**Which strain along [0001] under uniaxial stress brings SrNbSbS6 (P312) to the wanted transverse strain**

I searched for the strain along [0001] under uniaxial stress at which the transverse strain of SrNbSbS6 (P312) is −0.3 %, give or take 0.1 %, using PBEsol in SIESTA. For the setting itself, the options are limited to -3, -1.5, +1.5 and +3 %.

First I tried −3 % and got 0.7 %. With the current value too high, and given that a crystal that is stretched in one direction usually shrinks across it, the sensible next step was −1.5 %. It produced 0.3 %.

A straight line through the last two runs reaches the target at about +0.8 %. The nearest setting available is +1.5 %, which gave −0.3 %. Since that falls inside the tolerance, no further runs were needed. In total it took three runs.